## Finding the biaxial strain in the (001) plane at which TiO2 (I4_1/amd) reaches a target mean nearest-neighbour distance

Calculations with PBEsol in VASP 6.6.1 are used to find the biaxial strain in the (001) plane at which the mean nearest-neighbour distance of TiO2 (I4_1/amd) equals 1.943 Å to within 0.002 Å. Only the settings -1, 0, +1 and +2 % were available for the runs.

A first run is made at 0 % and gives 1.930 Å. It is known that stretching a crystal usually moves its atoms apart. With the present value too low, the next run therefore uses +2 %, which yields 1.958 Å. Drawing a straight line through the last two results puts the target at about +0.9 %, so the next run is at +1 %, the nearest setting available. It gives 1.943 Å. This is within the tolerance, so the search ends here.